The question for GeSn (C2/m) is at which biaxial strain in the (001) plane its density reaches 6.99 g/cm³, within 0.01 g/cm³. We are answering it with PET-OMAD-S calculations in UPET 0.3.1. The available settings are 0, +0.75, +1.5 and +2.25 %, and nothing in between can be run.

Starting from 0 %, we get 7.05 g/cm³.

Our current value is too high, and stretching a crystal usually lowers its density. That tells us which side to search, so the next setting was +1.5 %, giving 6.93 g/cm³.

A straight line through the last two runs reaches the target at about +0.75 %. The nearest setting we can use is +0.75 %, which gives 6.99 g/cm³.

That result falls inside the tolerance, which completes the search.